The question addressed here was at which shear strain between [001] and [010] the mean nearest-neighbour distance of ScInN2 (C2/m) would equal 2.2496 Å to within 0.0004 Å. It was answered with PBEsol calculations in the unnamed plane-wave code. The grid of settings comprised 0, +0.75, +1.5 and +2.25 % only.

The search began at +1.5 %, where the value was 2.2474 Å. As the first result lay below the target and its dependence on the setting was not yet known, the next run was made at 0 %. This gave 2.2518 Å. The straight line through the previous two runs crossed the target at about +0.75 %. At +0.75 %, the setting nearest to this, the value was 2.2496 Å. With 2.2496 Å at +0.75 %, the target was reached after three runs.